For HfTiN2 (Pmmn), the task is to tune the biaxial strain in the (001) plane until the density is 9.92 g/cm³, within 0.02 g/cm³. Each setting is calculated with PBE in the unnamed plane-wave code. The available settings are -3, -2, -1 and 0 %, and any answer must come from this list.

The search begins at 0 %, with a result of 9.79 g/cm³. Our current value was too low. Physics helps here: stretching a crystal usually lowers its density. That fixes the side of the next setting, -1 %, and the run there gave 9.93 g/cm³. This lies close enough to the target value of 9.92 g/cm³, so no further runs are needed.